We search 13 crystals that contain zirconium for one with a density of 8.41 g/cm³, allowing 0.30 g/cm³ either way. Each candidate is calculated on its own, with PBEsol in Quantum ESPRESSO 7.5.

For every candidate, the mean atomic mass is known in advance:

| candidate | structure | mean atomic mass (u) |
|---|---|---|
| ZrVC2 | P4/mmm | 41.55 |
| PbZrO3 | P4mm | 69.28 |
| Zr2SnO3 | P-6m2 | 58.19 |
| ZrHfN2 | Fdd2 | 74.43 |
| ZrW2 | cubic Laves | 152.97 |
| SrZrO3 | Pnma | 45.37 |
| Zr3Hf2N5 | I4/mmm | 70.07 |
| SrZr2PbO6 | Amm2 | 57.33 |
| ZrHfW2N4O4 | P1 | 63.12 |
| ZrTiNb2N4 | R3m | 47.62 |
| ZrTiPb2O6 | P4/mcc | 64.95 |
| ZrPt | Cmcm | 143.15 |
| ZrNbO4 | P2_1 | 41.35 |

Here is a helpful pattern from earlier results: among crystals that contain zirconium, the mean atomic mass and the density mostly rise together. So we let the mean atomic mass guide our choice. We start with Zr2SnO3. Its density comes out as 6.93 g/cm³. Too low. So we look for a higher mean atomic mass and choose ZrHfN2, at 74.43 u. Its result is 10.67 g/cm³. A straight line through the last two results puts the target at a mean atomic mass of about 64.62 u. Of the crystals left, ZrTiPb2O6 comes nearest, with 64.95 u, and it gives 8.30 g/cm³. This is the one we were after, with the target of 8.41 g/cm³ met, and the search ends after three runs.